The aim was to find the biaxial strain in the (010) plane at which the density of SnSiO4 (Cmmm) reached 5.57 g/cm³, within 0.01 g/cm³. This was answered with PBE calculations in GPAW. Only the settings 0, +0.5, +1 and +1.5 % were available for the runs.

At 0 %, the first run gave 5.71 g/cm³. So far the value had been too high. It is known that stretching a crystal usually lowers its density. On that basis +1 % was chosen next, and it gave 5.61 g/cm³. A linear estimate from the last two runs put the target at about +1.40 %. The run was made at +1.5 %, the nearest available, and gave 5.56 g/cm³. With this the target was reached within the tolerance. The search took three runs in total.

All runs described above are listed below in the order in which they were made.

```
strain (%)  density (g/cm³)
0                      5.71
1                      5.61
1.5                    5.56
```